Picking one of the crystals of space group Cmc2_1 by its effective hole mass

We search 11 crystals of space group Cmc2_1 for an effective hole mass of 2.2 mₑ, allowing 0.1 mₑ either way. One candidate at a time, the effective hole mass is calculated with PBE in CP2K 2026.2. For the geometry, we relied on structures that had already been relaxed with PBEsol. From earlier calculations, we already know the band gap of each candidate. The table below lists these values.

| candidate | band gap (eV) |
|---|---|
| TaNb2N5 | 0.94 |
| GeSb2O5 | 2.23 |
| Rb2S3 | 1.31 |
| Cs2S3 | 1.36 |
| K2S3 | 1.27 |
| Si2As2O | 1.10 |
| Ta2NbN5 | 1.02 |
| Cs2VAgO4 | 2.78 |
| Ga2InN3 | 1.05 |
| Si2P2O | 1.33 |
| RbYCdAs2 | 0.83 |

Earlier results show that, for crystals of space group Cmc2_1, the effective hole mass is mostly larger where the band gap is larger. This is the rule we use to pick candidates.

We begin with Cs2VAgO4, which gives 4.2 mₑ. The result is above the target. We therefore move to a smaller band gap and try GeSb2O5 (2.23 eV), which gives 2.2 mₑ. This is the crystal we were looking for.